Biaxial strain in the (001) plane as a handle on the minimum direct gap of Ag2GePbTe4 (Ama2)

We look for the biaxial strain in the (001) plane at which Ag2GePbTe4 (Ama2) has a minimum direct gap of 0.816 eV, within 0.004 eV, using r2SCAN in VASP. Runs are possible only at the following settings: -2.4, -1.6, -0.8 and 0 %.

The first run, at −1.6 %, gives 0.783 eV. The result lies too low. A single run shows no direction, so we add one at 0 %, giving 0.844 eV. From the last two runs, a linear estimate places the target at about −0.73 %. At −0.8 %, the nearest available setting, we obtain 0.814 eV. This meets the target of 0.816 eV within the tolerance, so no further runs are needed. In total the search took three runs.